The objective was a band gap of 2.774 eV (tolerance 0.004 eV) for CsMnI3 (P6_3/mmc), adjusted through the biaxial strain in the (0001) plane. Runs were done in GPAW 26.7.0 with r2SCAN. No runs could be made outside the settings -3.6, -2.4, -1.2 and 0 %.

The first run, at 0 %, gave 2.821 eV. The search started from an end setting, where the value was found to be too high. This left settings on one side only. −1.2 % followed and yielded 2.798 eV.

A linear estimate from the last two results put the target at about −2.5 %. The run was made at −2.4 %, the closest setting, and gave 2.772 eV. The target of 2.774 eV was met at −2.4 %, with 2.772 eV, after three runs.